Locating a target formation energy among crystals that contain magnesium

Using PBE in the unnamed code, candidates from 12 crystals that contain magnesium are calculated one after another to find a formation energy of -1.4804 eV/atom, within 0.0600 eV/atom.

Listed below is the mean nearest-neighbour distance of every candidate, as obtained in earlier calculations.

```
candidate    structure  mean nearest-neighbour distance (Å)
Na4Mg2CS2       P4/mmm                                 2.61
MgO              Pm-3n                                 1.99
Ca4MgGe4Pb3      P-43m                                 3.04
Mg2ZnCdSe4          Pm                                 2.55
Li2MgAg         P4/mmm                                 2.90
Mg2InSn           Cmmm                                 3.20
Mg2PbP2          P-4m2                                 2.72
CaMgHf2P4       P4/mmm                                 2.67
MgAuPb8           C222                                 3.01
Mg3TeS2           P3m1                                 2.52
MgAl              R-3m                                 2.99
Mg5ZnAl2          Amm2                                 2.97
```

The choice draws on earlier results for crystals that contain magnesium: those with a larger mean nearest-neighbour distance mostly show a higher formation energy.

Starting with Li2MgAg, the calculation gives -0.1713 eV/atom. Too high. Next comes Mg3TeS2, whose mean nearest-neighbour distance is smaller, at 2.52 Å, and its result is -1.1911 eV/atom. Since the result is above the target, the next candidate has a smaller mean nearest-neighbour distance. The choice is MgO (1.99 Å), which gives -2.5540 eV/atom. Based on the results so far and the selection rule, the crystal sought should have a mean nearest-neighbour distance between 1.99 Å and 2.52 Å. None of the candidates not yet tried lies there, so the search closes after three runs without a match. The closest computed value belonged to Mg3TeS2: -1.1911 eV/atom.